The aim is to identify, among 11 crystals that contain lead, one with a mean nearest-neighbour distance of 3.0252 Å within 0.0300 Å. The candidates are calculated one after the other with PET-MAD-S 1.6 in UPET.

The following table gives the mean atomic mass of the candidates, which is available before any calculation is made.

```
candidate          mean atomic mass (u)
BaPbF6 (R-3m)                      57.3
GeSn2Pb (Pmm2)                    129.3
Pb6Te3Se2S (Cm)                   151.3
KNaPbN2 (P-4m2)                    59.5
YPb2PS6 (Fm-3m)                    72.7
Pd3Pb2S2 (R-3m)                   114.0
Li2GePbSe4 (I-4)                   76.2
Cu2HgPbS4 (I-42m)                  82.9
Si4GePb2C5 (Pm)                    55.0
CuWPb2Se6 (I4/m)                  113.6
Ca3PbO (Pm-3m)                     68.7
```

For crystals that contain lead, a higher mean atomic mass has mostly been found to go with a larger mean nearest-neighbour distance in earlier results, and the choice of the next candidate is guided accordingly.

For the first candidate, Li2GePbSe4, the calculation gives 2.5067 Å.

The value is too low. The next candidate is therefore GeSn2Pb, whose mean atomic mass is higher, at 129.3 u, and for which 2.7565 Å is obtained.

This result is too low, so a crystal with a higher mean atomic mass is taken next: Pb6Te3Se2S, with a mean atomic mass of 151.3 u. It gives 3.1081 Å.

For a target of 3.0252 Å, the results and the rule of the search point to a mean atomic mass between 129.3 u and 151.3 u. None of the candidates not yet computed has a mean atomic mass in this range, and the search was therefore concluded after three runs. The closest result was that of Pb6Te3Se2S, at 3.1081 Å.